### Matching a target longitudinal speed of sound among crystals that contain germanium

This search uses PBEsol in VASP 6.6.1 to calculate the longitudinal speed of sound of 10 crystals that contain germanium, one at a time, until one comes to 4.046 km/s within 0.100 km/s. For every candidate, earlier calculations provide the volume per atom, listed below.

```json
[
  {"candidate": "Ti2GeSnO8 (P-1)", "volume per atom (Å³)": 10.6},
  {"candidate": "SiGe (I2_12_12_1)", "volume per atom (Å³)": 21.3},
  {"candidate": "CsGeI2Br (P4/mmm)", "volume per atom (Å³)": 38.0},
  {"candidate": "Ti4Ni4SiGe3 (P-43m)", "volume per atom (Å³)": 14.4},
  {"candidate": "CsNaGeBr6 (F-43m)", "volume per atom (Å³)": 35.3},
  {"candidate": "CoSiGe (P4/mmm)", "volume per atom (Å³)": 13.5},
  {"candidate": "HfGeO4 (I4_1/a)", "volume per atom (Å³)": 10.2},
  {"candidate": "Si5Ge2Sn (Amm2)", "volume per atom (Å³)": 22.3},
  {"candidate": "WSiGe (P4/nmm)", "volume per atom (Å³)": 14.2},
  {"candidate": "TiTaGe2 (Amm2)", "volume per atom (Å³)": 16.1}
]
```

Among crystals that contain germanium, a larger volume per atom has mostly gone with a lower longitudinal speed of sound in earlier results. That is used here to pick candidates.

1. The first candidate is Ti2GeSnO8, with a longitudinal speed of sound of 8.162 km/s.
2. That is too high, so a crystal with a larger volume per atom is next: CsNaGeBr6, whose volume per atom is 35.3 Å³. It gives 2.384 km/s.
3. Below target. Next is Si5Ge2Sn, chosen for its smaller volume per atom (22.3 Å³), and it gives 6.127 km/s.

Result: no crystal found. The expected volume per atom is somewhere between 22.3 Å³ and 35.3 Å³, going by the data so far and the rule used to pick candidates. No untried candidate lies in that interval. For reference, the closest value came from CsNaGeBr6: 2.384 km/s.